At which share of Hf replaced by Zr does the density of states near the Fermi level of Hf3N2 (R-3m) reach 0.310 states/eV per atom, within 0.007 states/eV per atom? Calculations with r2SCAN in VASP 6.6.1 can answer this. Runs were possible at a fixed set of settings only. These were 0, 16.7, 66.7, 83.3 and 100 %.

We start at 83.3 %. The result is 0.413 states/eV per atom.

That is too high. One run does not show which way to go, so we try 100 %. It gives 0.436 states/eV per atom.

This made things worse. A run on the other side, at 66.7 %, gives 0.388 states/eV per atom.

Draw a straight line through the last two points. It reaches the target near 13 %. At 16.7 %, the nearest option, the result is 0.310 states/eV per atom.

That is within the tolerance, and the search ends.